# A crystal with a chosen elastic constant C44 among crystals that contain tungsten

The task is to find, among 11 crystals that contain tungsten, a crystal whose elastic constant C44 is 118.50 GPa within 4.00 GPa. Calculations with PET-OMAD-S in UPET 0.3.1 treat one candidate after another.

The table lists the formation energy of every candidate, taken from earlier calculations.

\begin{tabular}{lr}
\hline
candidate & formation energy (eV/atom) \\
\hline
TaNbW2 (P4/mmm) & -0.05 \\
W2Mo (I4/mmm) & 0.00 \\
TaWN (P3m1) & -0.53 \\
HfNbWC3 (P3m1) & -0.54 \\
Nb3W (R-3m) & -0.01 \\
VWSi4 (P4/mmm) & -0.49 \\
TaW2 (I4/mmm) & -0.09 \\
TiWMo2Si8 (I-4m2) & -0.54 \\
HfWC (P3m1) & -0.46 \\
VWN (P4/nmm) & -0.48 \\
WSiN2 (P3m1) & -0.70 \\
\hline
\end{tabular}

Among crystals that contain tungsten, a higher formation energy has mostly gone with a lower elastic constant C44 in earlier results, and the search uses this.

The first candidate is TaNbW2, with an elastic constant C44 of 59.98 GPa.

Since the value falls short of the target, HfWC follows, with a lower formation energy of -0.46 eV/atom. It yields 86.95 GPa.

The result is below the target. We turn to HfNbWC3, whose formation energy is lower at -0.54 eV/atom, and obtain 201.16 GPa.

The last two results, joined by a straight line, reach the target at a formation energy of about -0.48 eV/atom. Next comes VWN, the closest left at -0.48 eV/atom, which gives 115.44 GPa.

VWN reaches 115.44 GPa, which meets the target of 118.50 GPa. This took four runs in total.